### Finding the biaxial strain in the (110) plane that gives La2Ti3ZnO10 (I-4m2) a chosen mean nearest-neighbour distance

The aim is to find the biaxial strain in the (110) plane at which La2Ti3ZnO10 (I-4m2) has a mean nearest-neighbour distance of 1.9816 Å, within 0.0006 Å. Method: PET-OMAD-S in UPET. The search is limited to -0.8, 0, +0.8 and +1.6 %, as runs at other settings are not possible.

First run: -0.8 %, result 1.9700 Å. The current value is too low. It is known that stretching a crystal usually moves its atoms apart. This points to +0.8 %, and the run there gives 1.9773 Å. The last two results, joined by a straight line, hit the target at about +1.74 %. A run at +1.6 %, the nearest setting, gives 1.9812 Å. Close enough to the target. Search finished after three runs.

For reference, the runs above are listed here in the order they were done.

| strain (%) | mean nearest-neighbour distance (Å) |
|---|---|
| -0.8 | 1.9700 |
| 0.8 | 1.9773 |
| 1.6 | 1.9812 |